The target was a mean nearest-neighbour distance of 1.98 Å, within 0.01 Å. The candidates were 10 crystals that contain silicon. I calculated one at a time, with rev-vdW-DF2 in VASP 6.6.1. For guidance I used the mean atomic mass, which is known for all of them:

| candidate | mean atomic mass (u) |
|---|---|
| CoNiSi4 (R-3m) | 38 |
| Si2SnPbC2 (P3m1) | 68 |
| ZnSiO3 (R3m) | 28 |
| NbSiSnC (R3m) | 63 |
| Si4Ge2PbC3 (R3m) | 50 |
| ZnSiPb2O5 (P3m1) | 65 |
| SnGeSiC (R3m) | 58 |
| WSiC2O8 (P3) | 30 |
| NbSiC2 (P-3m1) | 36 |
| Ta2Si4GeC5 (P3m1) | 51 |

For crystals that contain silicon, earlier results show a clear trend. A higher mean atomic mass usually means a larger mean nearest-neighbour distance. So I picked candidates with that in mind.

First up was WSiC2O8. The result was 1.47 Å.

The value was too low, so the next candidate needed a higher mean atomic mass. NbSiSnC has 63 u. Its result was 2.17 Å.

From the last two results, a linear estimate suggests a mean atomic mass of about 54 u. So I ran Ta2Si4GeC5, whose mean atomic mass of 51 u is closest. That gave 1.97 Å.

That matches 1.98 Å within the tolerance. This is the one. It took three runs.